At which biaxial strain in the (001) plane does the volume per atom of Ti3Al2Cu (P2/m) come to 16.01 Å³, within 0.03 Å³? Calculations with PBE, run in VASP, are used to answer this. The available settings are limited to -1, 0, +1 and +2 %.

A first run at 0 % gives 15.61 Å³. So far the result is too low. It is known that stretching a crystal usually gives it more volume. The next setting was therefore +2 %, which gave 16.02 Å³.

This is close enough to the target. The search was completed in two runs. Interpolation between runs puts exactly 16.01 Å³ at about +1.95 %.